Finding the biaxial strain in the (0001) plane at which Cs2Pb2Br3Cl3 (R-3m) reaches a wanted volume per atom

This search targets a volume per atom of 39.867 Å³ (within 0.050 Å³) for Cs2Pb2Br3Cl3 (R-3m), varying the biaxial strain in the (0001) plane. All runs use rev-vdW-DF2 in CP2K 2026.2. Runs can be performed at -1, 0, +1 and +2 %, but not at any intermediate setting.

We start at 0 %, which gives 40.009 Å³. Given that stretching a crystal usually gives it more volume, we step from a result that is too high to -1 %. There we find 39.738 Å³. The search ends without a match. Results for -1 % and 0 %, two adjacent settings, enclose 39.867 Å³ but both miss the tolerance. We report -1 %, at 39.738 Å³, as the closest, and estimate from a straight line that the target would be reached at about -0.5 %.